Goal: an ionisation energy of 3.7 eV (tolerance 0.1 eV) among 11 films with (100) faces. Method: r2SCAN in VASP 6.6.1, one candidate per run. Structural relaxation was done separately, with PBEsol, before these runs. Earlier calculations provide the band gap for all candidates. I list them here.

| candidate | crystal structure | film | band gap (eV) |
|---|---|---|---|
| K3AuGe4(100) | Pmmn | 13.1 Å | 0.69 |
| Mg10Zn3Sn2O15(100) | – | 13 Å, Sn at the surface | 1.09 |
| Zn3CdHgSe5(100) | Imm2 | 6.2 Å | 1.60 |
| MgGeO3(100) | C2/m | 6.2 Å | 4.23 |
| AlGa4As5(100) | I-4 | 18.0 Å | 0.98 |
| Mg3Se2S(100) | I-4m2 | 8.3 Å | 3.50 |
| Si3C(100) | Pmn2_1 | 6.7 Å | 0.21 |
| CuAgS(100) | Cmcm | 7.8 Å | 1.73 |
| LiSbTe2(100) | P-42_1m | 7.3 Å | 1.04 |
| Si3Sn2C(100) | Imm2 | 11.2 Å | 0.21 |
| AlGa2P2N(100) | Imm2 | 7.2 Å | 0.80 |

I guide the choice by a trend seen in earlier results for films with (100) faces: those with a larger band gap mostly have a higher ionisation energy. My first calculation was for K3AuGe4(100). It gave 3.1 eV. To bring the value up, I picked Mg10Zn3Sn2O15(100), with a larger band gap (1.09 eV), and got 5.4 eV. The two latest results, joined by a straight line, point to a band gap of roughly 0.79 eV. I chose AlGa2P2N(100), whose band gap of 0.80 eV is closest, and got 5.3 eV. The search closes without a match. Judging by the guiding rule and what I have computed so far, the band gap of the wanted crystal should be between 0.69 eV and 0.80 eV. Among the candidates I have not yet tried, none lies in this window. The nearest value I obtained was K3AuGe4(100)'s, at 3.1 eV.